The question is which of 9 point defects in crystals that contain nitrogen has a change in volume per atom of -0.68 %, within 0.10 %. The change in volume per atom is calculated with PBEsol in the unnamed plane-wave code, one candidate at a time. The table below lists the distance to the site's neighbours of each candidate, as known from earlier calculations.

| candidate | crystal structure | defect | mean distance to neighbours (Å) |
|---|---|---|---|
| VMoN2 | P-6m2 | Sb-doped, cell of 36 atoms | 2.25 |
| ZrN | rock salt | 3.7% Ru | 2.24 |
| Zr3SiGe2N8 | Imm2 | In-doped, cell of 28 atoms | 2.24 |
| Zr4HfN4 | I4/m | Bi-doped, cell of 36 atoms | 2.46 |
| ZrTiN2 | C2 | Fe-doped, cell of 32 atoms | 2.21 |
| Al3AsN2 | I-4m2 | 11.1% Se, −0.75% biaxial strain in the (001) plane | 2.40 |
| Ga2In2AsN3 | R3m | Zn-doped, cell of 32 atoms | 2.07 |
| Hf3TiN4 | C2/m | O-doped, cell of 48 atoms | 2.29 |
| MoN | P6_3mc | Cr-doped, cell of 32 atoms | 2.10 |

For point defects in crystals that contain nitrogen, earlier results suggest that a larger distance to the site's neighbours usually comes with a larger change in volume per atom, so the choice follows that trend.

I began with Al3AsN2 with 11.1% Se and got a change in volume per atom of 0.04 %.

That is too high, so a crystal with a smaller distance to the site's neighbours comes next: O-doped Hf3TiN4, whose distance to the site's neighbours is 2.29 Å. It gives 0.11 %.

Here O-doped Hf3TiN4 breaks the rule of thumb, moving away from the target, so more than distance to the site's neighbours matters. Since the result is above the target, I picked ZrN with 3.7% Ru, with a smaller distance to the site's neighbours of 2.24 Å, and got -0.67 %.

ZrN with 3.7% Ru meets the target with -0.67 %, after three runs.